We have 15 crystals of three elements. We want one with an effective electron mass of 0.242 mₑ, give or take 0.030 mₑ. Each candidate is calculated in turn, using RPBE in VASP. The structures used here were not relaxed with the same method. They had been relaxed with PBE first. Before we start, here is the band gap of each candidate, taken from earlier calculations.

| candidate | band gap (eV) |
|---|---|
| Cs5Ca2As3 (I4/mmm) | 0.318 |
| ZrHf3O8 (C2/c) | 4.458 |
| ScInO3 (R3c) | 2.799 |
| Si3SnO8 (C2) | 3.585 |
| Ge2SnN4 (I-42d) | 0.851 |
| NaReO4 (I4_1/a) | 3.783 |
| LiNbO3 (R-3c) | 2.418 |
| HfCdO3 (Cm) | 2.155 |
| NaBF4 (Cmcm) | 8.052 |
| AlInO3 (R3c) | 2.410 |
| Si4PbC5 (R3m) | 0.448 |
| CuBF4 (Cmcm) | 2.078 |
| ZnSiS3 (R3c) | 0.428 |
| SiGeO4 (P2_1) | 4.385 |
| LiBF4 (Cmcm) | 8.616 |

For crystals of three elements, past results show a trend. When the band gap is larger, the effective electron mass is mostly larger as well. We let this guide the search.

First up: Si3SnO8. We get an effective electron mass of 0.789 mₑ. Too high, so the next pick has a smaller band gap. That is CuBF4, at 2.078 eV, and it comes out at 0.786 mₑ. Since the value exceeds the target, the next candidate should have a smaller band gap. This is Cs5Ca2As3, at 0.318 eV, which yields 0.239 mₑ. This crystal is the one we were looking for.